The task was to find the biaxial strain in the (100) plane at which the mean nearest-neighbour distance of Ti2NbAl5Co4 (Pm) reached 2.513 Å, within 0.002 Å. This was determined with PBEsol calculations in the unnamed code. Runs were possible only at -2.25, -1.5, -0.75 and 0 %.

The starting point was -0.75 %. The result was 2.525 Å.

It was known that stretching a crystal usually moves its atoms apart. As the current value was too high, the search moved to -2.25 %, which gave 2.504 Å.

A linear estimate from the last two results put the target at about -1.61 %. The run was made at -1.5 %, the closest setting, and gave 2.514 Å.

The tolerance was met, and the search ended here.